SevenNet-l3i5+D3(BJ) calculations in SevenNet 0.13.0, one candidate at a time, seek a shear modulus of 125 GPa (within 3 GPa) among 14 crystals of space group P1. For each candidate, the volume per atom from earlier calculations is as follows.

| candidate | volume per atom (Å³) |
|---|---|
| Ge3SnSe4S4 | 25.6 |
| ZrHf2Si3O12 | 16.7 |
| Si2GeSnO8 | 16.4 |
| AlIn3P2O10 | 12.6 |
| BaSr3Sn4O8 | 17.9 |
| AlInPO5 | 11.8 |
| Mg4SiGe3N8 | 11.5 |
| Al5Ga2InSb4As4 | 26.9 |
| YTaIBr7 | 33.4 |
| Mg3Ti2ZnSi2O12 | 11.0 |
| Si11GeN16 | 10.6 |
| YTaBr7Cl | 32.1 |
| Ta6NbSbN8O8 | 13.7 |
| YTaBr7F | 31.5 |

The choice is guided by earlier results for crystals of space group P1: where the volume per atom is larger, the shear modulus is mostly lower.

The search starts with Mg4SiGe3N8, whose shear modulus comes out as 86 GPa. Too low, hence a smaller volume per atom. Si11GeN16, at 10.6 Å³, gives 124 GPa. With the result inside the tolerance of the target, this crystal is the one sought. The search took two runs.